Searching among crystals with the antifluorite structure for a chosen band gap

This search runs through 12 crystals with the antifluorite structure, one calculation at a time, until one has a band gap of 3.74 eV, within 0.10 eV. All calculations use PBE0 in the unnamed plane-wave code. The following table shows the mean atomic mass of each candidate, a property available before the search begins.

```json
[
  {"candidate": "Sr2C", "mean atomic mass (u)": 62},
  {"candidate": "K2Te", "mean atomic mass (u)": 69},
  {"candidate": "Be2C", "mean atomic mass (u)": 10},
  {"candidate": "Li2O", "mean atomic mass (u)": 10},
  {"candidate": "Na2Te", "mean atomic mass (u)": 58},
  {"candidate": "Li2Se", "mean atomic mass (u)": 31},
  {"candidate": "Na2O", "mean atomic mass (u)": 21},
  {"candidate": "K2S", "mean atomic mass (u)": 37},
  {"candidate": "Li2S", "mean atomic mass (u)": 15},
  {"candidate": "Li2Te", "mean atomic mass (u)": 47},
  {"candidate": "K2Se", "mean atomic mass (u)": 52},
  {"candidate": "Na2S", "mean atomic mass (u)": 26}
]
```

For crystals with the antifluorite structure, earlier results suggest a useful rule: where the mean atomic mass is higher, the band gap is mostly smaller. This helps decide which candidate to try. The first candidate is Na2Te, whose band gap comes out at 3.48 eV. The result is below the target. Turning to a crystal with a lower mean atomic mass, we pick K2Se (52 u) and get 3.69 eV. The target of 3.74 eV has now been reached closely enough, and this crystal ends the search after two runs.